Target: a volume per atom of 18.8 Å³, within 0.9 Å³, among 9 crystals of two elements. Each candidate is calculated separately with rSCAN in VASP. Known mean atomic mass of the candidates:

| candidate | structure | mean atomic mass (u) |
|---|---|---|
| MgF2 | rutile | 21 |
| K3Sb | P6_3/mmc | 60 |
| GaBi | zinc blende | 139 |
| GeSn | Imm2 | 96 |
| SiPb | I-4m2 | 118 |
| TiO2 | fluorite | 27 |
| GeO2 | R32 | 35 |
| Mg3P | Cu3Au type | 26 |
| YC2 | P6/mmm | 38 |

Trend for crystals of two elements from earlier results: higher mean atomic mass, mostly larger volume per atom. The search follows this trend.

The search begins with TiO2, for which the calculated volume per atom is 9.2 Å³. The result is too low. K3Sb, with a higher mean atomic mass of 60 u, follows and gives 43.3 Å³. By a linear estimate, the target corresponds to a mean atomic mass of roughly 36 u. Of those left, GeO2, at 35 u, is the closest and yields 18.9 Å³. With a deviation from 18.8 Å³ inside the tolerance, this crystal is the one sought.